Search over strain along [010] under uniaxial stress for a chosen minimum direct gap in Ge8Te3Se4S (Pm)

Aim: find the strain along [010] under uniaxial stress at which Ge8Te3Se4S (Pm) has a minimum direct gap of 0.503 eV, within 0.010 eV. Calculations with rVV10 in Quantum ESPRESSO. Before these calculations, each structure was relaxed with rev-vdW-DF2. Runs can be set up at 0, +1.5, +3 and +4.5 %. Intermediate settings are not possible.

Initial setting 0 %. Result: 0.463 eV. The starting setting was the end of the available range, and its value was too low. The search can move in one direction only. Next: +1.5 %, giving 0.535 eV. 0 % and +1.5 % are adjacent settings. The target 0.503 eV lies between their results, but neither is within tolerance. Closest: +1.5 %, with 0.535 eV. Linear interpolation between the two reaches the target at about +0.8 %.